### Finding the biaxial strain in the (110) plane that gives ScS (rock salt) a chosen in-plane stress

Aim of this experiment: find the biaxial strain in the (110) plane that brings the in-plane stress of ScS (rock salt) to 1.3 GPa (tolerance 0.3 GPa). Method: PBEsol, as implemented in VASP. Each run must use one of the settings -1.5, -0.75, +0.75 and +1.5 %. Other settings are not available.

The starting point is +1.5 %, with a result of 2.8 GPa.

Known from physics: more stretching needs more tensile stress. With the current value too high, the search moves to +0.75 % and obtains 1.4 GPa. That is close enough to the target, and no further run is needed.